To find a crystal among 8 crystals that contain lanthanum whose band gap equals 1.587 eV within 0.080 eV, we calculated the band gap candidate by candidate using PBE in Quantum ESPRESSO. Structural relaxation had been carried out separately with PBEsol before the properties were computed. For all candidates, the mean atomic mass is available in advance and is summarized below.

```
candidate         structure  mean atomic mass (u)
LaGaO3                 Imma                  51.3
KLaTi2O6              Fm-3m                  37.0
LaAlO3     cubic perovskite                  42.8
La2Pd2Pb             P4/mbm                 139.6
LaTaSn2O6              C2/m                  65.3
LaYAl2O6              I-42m                  37.8
La2AlGaO6            P4/mbm                  47.1
LaTaO4               Cmc2_1                  64.0
```

Among crystals that contain lanthanum, earlier results indicate that a higher mean atomic mass is mostly accompanied by a smaller band gap. This relation was used to select the next candidate.

1. The first candidate, LaAlO3, gives a band gap of 3.547 eV.
2. As the value lies above the target, the search continued with LaTaSn2O6, which has a higher mean atomic mass of 65.3 u and gives 1.563 eV.

With agreement within the tolerance, this crystal is the one sought, found after two runs.